I have 10 crystals of three elements to choose from, and I want one with a maximum zone-centre phonon frequency without LO shift of 362.62 cm⁻¹ within 20.00 cm⁻¹. I compute the maximum zone-centre phonon frequency without LO shift for one candidate at a time, with PBE in CP2K. Before choosing, I collected the mean nearest-neighbour distance of each candidate from earlier calculations, as shown in the following table.

| candidate | mean nearest-neighbour distance (Å) |
|---|---|
| Ca2InAg (Amm2) | 3.1208 |
| Ga2FeAu (P4/mmm) | 2.5887 |
| Ni2AgSn (Heusler) | 2.7010 |
| CuWO3 (cubic perovskite) | 2.0998 |
| IrWGe2 (Heusler) | 2.6904 |
| LuTaS4 (P-4m2) | 2.5331 |
| Ca2IN (R-3m) | 2.7115 |
| TaNbC2 (Imm2) | 2.2731 |
| TaSbO5 (Pm) | 1.9419 |
| LuGaO3 (R32) | 2.0808 |

For crystals of three elements, the maximum zone-centre phonon frequency without LO shift is mostly lower where the mean nearest-neighbour distance is larger, according to earlier results. This guided my choice.

First I calculated Ni2AgSn, and the maximum zone-centre phonon frequency without LO shift is 189.59 cm⁻¹. The value is below the target. I therefore chose LuTaS4, with its smaller mean nearest-neighbour distance of 2.5331 Å, and got 367.42 cm⁻¹. With this result, I have found the crystal I was looking for, after two runs.